# Finding the share of Sr replaced by Ca that gives SrSe (rock salt) a chosen volume per atom

r2SCAN calculations in VASP are used to find the share of Sr replaced by Ca at which the volume per atom of SrSe (rock salt) equals 27.509 Å³ to within 0.200 Å³. Runs are available at 0, 25, 75 and 100 % and at no other settings.

At 0 %, the starting point, the calculation yields 30.923 Å³.

With the first run at a limit of the range and its value too high, the remaining choices all lie on one side. The run at 25 % yields 29.838 Å³.

Fitting a straight line through the last two runs, we expect the target near 79 %. The closest setting available is 75 %, and there the result is 27.521 Å³.

This is within the tolerance, so the search is complete.